### Finding the biaxial strain in the (0001) plane that gives Y2ScInN4 (R3m) a target minimum direct gap

I look for the biaxial strain in the (0001) plane at which the minimum direct gap of Y2ScInN4 (R3m) comes to 0.96 eV, within 0.02 eV, using PBEsol in Quantum ESPRESSO. The available settings are -4.5, -3, -1.5 and 0 %, and I have no runs between them.

My first run is at 0 % and yields 1.43 eV. At the extreme setting used first, the computed value is too high. The remaining settings lie on a single side, and -3 % is taken next. It gives 1.14 eV. A linear estimate from the last two runs puts the target near -4.9 %, so I run at -4.5 %, the closest available setting. It gives 0.96 eV. This falls within the tolerance, so I ended the search.

I collect the runs from this section in the following table, in chronological order.

| strain (%) | minimum direct gap (eV) |
|---|---|
| 0 | 1.43 |
| -3 | 1.14 |
| -4.5 | 0.96 |